### Matching a required maximum zone-centre phonon frequency without LO shift within crystals of space group P-4m2

Candidates are taken from 14 crystals of space group P-4m2 and calculated one by one with VASP at the PBEsol level, until one has a maximum zone-centre phonon frequency without LO shift within 20.00 cm⁻¹ of 726.05 cm⁻¹. Values of the bulk modulus, known from earlier calculations, are:

```
candidate,bulk modulus (GPa)
Co2BrN,99
Al3InSb2As2,58
TiVC2,198
InNiSb2,54
TiSnC2,149
Pd2NCl,124
Ge3Pb,52
B2SbAs,120
AlInSbP,60
ZnCdSe2,59
HfNbO4,212
CdCoO2,126
Hg2SeS,55
Na2MgZnAs2,39
```

For crystals of space group P-4m2, earlier results indicate that the maximum zone-centre phonon frequency without LO shift is mostly higher where the bulk modulus is higher. Candidates are selected accordingly. TiSnC2 is calculated first. Result: 652.45 cm⁻¹. Below target. A candidate with a higher bulk modulus is taken: TiVC2, bulk modulus = 198 GPa, giving 706.46 cm⁻¹. This crystal is the one that was looked for.